Using PBEsol in VASP 6.6.1, we looked for the strain along [0001] under uniaxial stress at which the volume per atom of Al3AsP2 (P3m1) comes to 21.332 Å³, allowing a deviation of 0.020 Å³. The available runs are restricted to -1.5, -0.75, 0, +0.75 and +1.5 %, and intermediate settings were not computed.

We started at 0 %, which gives 21.254 Å³. So far the result is too low. Because stretching a crystal usually gives it more volume, the search continued with +1.5 % and obtained 21.437 Å³. A straight line through the last two runs reaches the target at about +0.64 %. The nearest available setting is +0.75 %, which gives 21.345 Å³. This lies within the tolerance around the target of 21.332 Å³, so the search ends after three runs.